The question was which pressure gave CaWO3 (cubic perovskite) a density of 7.402 g/cm³, within 0.010 g/cm³. It was answered with calculations using r2SCAN in VASP 6.6.1. The workflow allowed runs at 0, 2, 4 and 6 GPa and at no other settings.

At 0 GPa, the first run gave 7.328 g/cm³. At this point the result was too low. It is known that pressure raises the density. The search therefore moved to 2 GPa, which gave 7.395 g/cm³. This value was accepted as within the tolerance, which ended the search.